**Adjusting biaxial strain in the (0001) plane to reach a chosen minimum direct gap in LiNbO2 (P6_3/mmc)**

Here the biaxial strain in the (0001) plane is varied until the calculated minimum direct gap of LiNbO2 (P6_3/mmc) lies within 0.010 eV of 1.635 eV. All runs use PBEsol in CP2K 2026.2. No runs can be made between the listed settings, which are -1.5, -0.75, 0, +0.75 and +1.5 %.

Starting at 0 %, the workflow obtains 1.688 eV. As the result is too high and the direction of change is not yet known, the workflow tries −1.5 % next and obtains 1.803 eV. The linear estimate from the last two runs is about +0.69 %. Taking the nearest available setting, +0.75 %, the calculation gives 1.638 eV. This result lies within the tolerance around the target of 1.635 eV, so the search stops here after three runs.

For reference, the runs described so far are listed below in the order in which they were performed.

\begin{tabular}{lr}
\hline
strain (\%) & minimum direct gap (eV) \\
\hline
0 & 1.688 \\
-1.5 & 1.803 \\
0.75 & 1.638 \\
\hline
\end{tabular}